We look for a crystal among 16 films that contain zinc whose ionisation energy is 6.718 eV, within 0.100 eV. The ionisation energy is calculated with HSEsol, using VASP 6.6.1, for one candidate after the other. Note the two steps: the structures were relaxed with PBEsol, and the properties were calculated afterwards with a different method. The band gap of each candidate is known from earlier calculations and is listed below.

```
candidate	crystal structure	film	band gap (eV)
ZnHgS2(11-20)	P3m1	3.9 Å	3.2
Sr2Zn2SbAsF2(100)	–	8 Å, Sb at the surface	1.1
MgZn2S3(11-20)	R3m	5.8 Å	4.0
ScZnAlO4(11-20)	R3m	4.9 Å	4.0
Zn2Hg2TeS3(11-20)	–	8 Å, Te at the surface	2.3
Mg3ZnO4(11-20)	R-3m	7.5 Å	2.8
ZnSe(10-10)	wurtzite	6.9 Å	2.9
ZnCdTeSe(11-20)	P3m1	8.5 Å	2.4
ZnSnSb2(110)	I-42d	4.4 Å	1.0
Sr2Zn2BiAsF2(100)	–	8 Å, Bi at the surface	0.7
Zn3SeS2(11-20)	R3m	7.7 Å	3.5
ZnCdHgTe3(11-20)	P3m1	6.7 Å	2.0
Zn5Te2S3(110)	–	10 Å, Te at the surface	2.0
ZnHg2Te2Se(100)	Imm2	8.8 Å	1.4
Zn2Hg2SeS3(11-20)	–	8 Å, Se at the surface	2.3
MgZnNF(11-20)	P-6m2	5.3 Å	2.4
```

In earlier results for films that contain zinc, the band gap and the ionisation energy mostly rise together, so a larger band gap points to a higher ionisation energy. This guides the choice. The search starts with Mg3ZnO4(11-20), which gives 5.677 eV. That is too low. Moving to a larger band gap, we take ScZnAlO4(11-20), whose band gap is 4.0 eV. Its result is 7.043 eV. The linear estimate from the last two results is a band gap of about 3.7 eV. The closest remaining candidate is Zn3SeS2(11-20), with 3.5 eV, and it yields 6.731 eV. This result meets the tolerance, so this crystal is the one we wanted.